Which of 9 crystals of space group I-42m has a formation energy of -2.5947 eV/atom, within 0.1000 eV/atom? The formation energy is calculated with PBEsol in the unnamed plane-wave code, one candidate at a time. Earlier calculations give the following values of mean nearest-neighbour distance for the candidates.

| candidate | mean nearest-neighbour distance (Å) |
|---|---|
| ZnAu2SnTe4 | 2.687 |
| Th4AsP3Te4 | 3.012 |
| AlNi2AgTe4 | 2.507 |
| K3NbO8 | 1.825 |
| Ni4PtRuSi6 | 2.319 |
| LaLuAl2O6 | 1.987 |
| CaTi2PbO6 | 2.067 |
| TlCd2AgSe4 | 2.619 |
| Ba6SiSnO10 | 2.172 |

For crystals of space group I-42m, earlier results indicate that a larger mean nearest-neighbour distance mostly goes with a higher formation energy. The search uses this relation.

First, ZnAu2SnTe4 is calculated, with a formation energy of -0.1125 eV/atom. The value is too high. Moving to a smaller mean nearest-neighbour distance, we calculate LaLuAl2O6, whose mean nearest-neighbour distance is 1.987 Å, and obtain -3.3361 eV/atom. Linear estimate from the last two results: the target should lie at a mean nearest-neighbour distance near 2.148 Å. The closest remaining candidate is Ba6SiSnO10, with 2.172 Å. Its result is -2.6592 eV/atom. This crystal is the one sought, and the search ends.